The question is at which pressure the minimum optical phonon frequency of GeSnS2 (Pmn2_1) reaches 49.92 cm⁻¹, within 0.50 cm⁻¹. I answered it with rVV10 calculations in the unnamed code. For this I'm restricted to runs at 0, 2, 4 and 8 GPa.

I started at 0 GPa and got 40.28 cm⁻¹. A run at one limit of the range gave a value that is too low. The search can only move inward from there. Next comes 2 GPa, with a result of 45.76 cm⁻¹. Linearly, the last two runs point to about 3.5 GPa. I used 4 GPa, the nearest available setting, which comes out at 47.98 cm⁻¹. That moves toward the target but falls short, so I pushed on to 8 GPa. The result is 50.14 cm⁻¹. This is close enough to 49.92 cm⁻¹, so no further runs were needed.